**A target density among crystals of space group Pm that contain germanium**

The question: which of 8 crystals of space group Pm that contain germanium has a density of 4.92 g/cm³, within 0.20 g/cm³? The density is calculated with PBEsol in GPAW, for one candidate at a time.

For each candidate we already have the mean atomic mass:

| candidate | mean atomic mass (u) |
|---|---|
| GePbTe2 | 134 |
| Hf3Ge3N8 | 62 |
| TiPtSiGe | 86 |
| TaNiSiGe | 85 |
| Ti3VSi3Ge | 44 |
| HfTiSiGe | 82 |
| SiGe2Sn | 73 |
| TiTaSiGe | 82 |

We use a rule from earlier results for crystals of space group Pm that contain germanium. A higher mean atomic mass usually comes with a higher density. This guides the choice. We begin with Hf3Ge3N8. It gives 7.07 g/cm³. A lower mean atomic mass should bring the value down. So we try Ti3VSi3Ge, at 44 u. The result is 5.06 g/cm³. So this crystal is the one sought. We stop here.